Tuning the mean nearest-neighbour distance of ZnO (rock salt) by share of Zn replaced by Cd

This section determines the share of Zn replaced by Cd for which ZnO (rock salt) has a mean nearest-neighbour distance of 2.3338 Å, with a tolerance of 0.0080 Å. The calculations were done with the unnamed code at the r2SCAN level. Calculations are available only at the following settings: 0, 25, 50, 75 and 100 %.

The first run, at 100 %, gives 2.3530 Å.

Starting from an end setting gave a result that is too high. The search therefore proceeds in the one direction left open, to 75 %, where the result is 2.3106 Å. The target of 2.3338 Å falls between the results for 75 % and 100 %, which are neighbouring settings, but neither result is within the tolerance. No available setting meets the target. The nearest result is 2.3530 Å, from 100 %. A straight line between the two results gives 2.3338 Å at about 89 %.